Among 10 crystals that contain cadmium, we look for one with a transverse speed of sound of 2.22 km/s, to within 0.03 km/s. Each candidate is calculated in turn, with PBEsol in VASP. Here are the candidates with their known mean atomic mass:

```
candidate           mean atomic mass (u)
MgCd2Se3 (P3m1)                    81.01
InCd2AgSe4 (I-42m)                 95.42
ZnAlCdAgS4 (I-4)                   55.11
Cd4TeS3 (Pmm2)                     84.18
Be2CdN2 (P-3m1)                    31.69
MgZnCd2Te4 (Pmm2)                 103.11
Zn3CdO4 (Pmm2)                     46.57
CsRbCd2Br6 (Fm-3m)                 92.26
Zn2CdHgS4 (P3m1)                   71.50
Mg3ZnCd2Te6 (P31m)                 94.06
```

Earlier results for crystals that contain cadmium show that those with a higher mean atomic mass mostly have a lower transverse speed of sound. We use this to guide the choice.

The first candidate, MgCd2Se3, comes out at 1.76 km/s. Since the result is below the target, we pick ZnAlCdAgS4, with a lower mean atomic mass of 55.11 u. Result: 2.32 km/s. The value is too high. Going to a higher mean atomic mass, the next candidate is Zn2CdHgS4 at 71.50 u, giving 2.06 km/s. Let's close this search. Our rule and the runs so far tell us the right crystal should sit between 55.11 u and 71.50 u in mean atomic mass. There is no remaining candidate in that interval. Of everything we computed, ZnAlCdAgS4 came closest, with 2.32 km/s.